We searched 14 fluorine interstitials for a defect formation energy of -1.2 eV (tolerance 0.1 eV), calculating one candidate after another with PET-MAD-S 1.6+D3(BJ) in UPET. Earlier calculations give the maximum shift of a host atom of each candidate:

| candidate | crystal structure | defect | max. shift of a host atom (Å) |
|---|---|---|---|
| Mo2SeS3 | P3m1 | F interstitial, cell of 25 atoms | 0.147 |
| GeSn2Se6 | C2/m | F interstitial, cell of 28 atoms | 1.654 |
| Bi2Se3 | Pnma | F interstitial, cell of 41 atoms | 0.317 |
| GaS | R-3m | F interstitial, +2.4% biaxial strain in the (0001) plane, cell of 65 atoms | 0.696 |
| WSe2 | P6_3/mmc | F interstitial, +2.4% biaxial strain in the (0001) plane, cell of 25 atoms | 0.990 |
| SiC | Cmmm | F interstitial, cell of 29 atoms | 0.367 |
| W2Se3S | P-6m2 | F interstitial, cell of 37 atoms | 0.139 |
| WMoS4 | R3m | F interstitial, cell of 25 atoms | 0.187 |
| Ga7Sb4As3 | Cm | F interstitial, cell of 29 atoms | 0.289 |
| WMoSe2S2 | P-6m2 | F interstitial, cell of 25 atoms | 0.169 |
| HfSnSe4 | P-3m1 | F interstitial, cell of 25 atoms | 0.568 |
| Ga3Sb2As | I-4m2 | F interstitial, cell of 31 atoms | 0.179 |
| Mo2TeSe2S | P3m1 | F interstitial, cell of 25 atoms | 0.309 |
| Zr2TiSe4S2 | P3m1 | F interstitial, cell of 37 atoms | 0.431 |

For fluorine interstitials, earlier results show that a larger maximum shift of a host atom mostly goes with a lower defect formation energy. The choice of candidate follows this.

1. We began with the F interstitial in Ga7Sb4As3, which gives -2.4 eV.
2. That is too low, so next is a crystal with a smaller maximum shift of a host atom: the F interstitial in Mo2SeS3, at 0.147 Å. It gives -1.2 eV.

This crystal matches the target of -1.2 eV, and the search stops.